Goal: a mean nearest-neighbour distance of 2.1306 Å, to within 0.0100 Å. The candidates are 10 crystals of space group R-3m. SevenNet-0+D3(BJ) calculations in SevenNet 0.13.0 are run for one at a time.

The table lists the known mean atomic mass of each candidate:

| candidate | mean atomic mass (u) |
|---|---|
| ZrTiO4 | 34 |
| LaY3Zr4O14 | 45 |
| ZrHfO4 | 56 |
| Y4Zr3HfO14 | 47 |
| ScAlN2 | 25 |
| SrCa2Zr2Nb2O12 | 38 |
| K2Sn2O3 | 52 |
| Sb2TeSe2 | 106 |
| Cs2CdS2O6 | 49 |
| Zr3Hf2O10 | 53 |

A rule from earlier results applies to crystals of space group R-3m. Those with a higher mean atomic mass mostly have a larger mean nearest-neighbour distance. So the mean atomic mass guides the choice.

Candidate one is K2Sn2O3. Its calculated mean nearest-neighbour distance is 2.3203 Å. The value is above the target. Next is ZrTiO4, with a lower mean atomic mass of 34 u. It gives 2.0812 Å. Next comes a linear estimate: a mean atomic mass of about 38 u. That points to SrCa2Zr2Nb2O12, whose mean atomic mass is 38 u. It gives 2.1283 Å. Close enough. This is the crystal with a result near 2.1306 Å, and no more candidates are needed.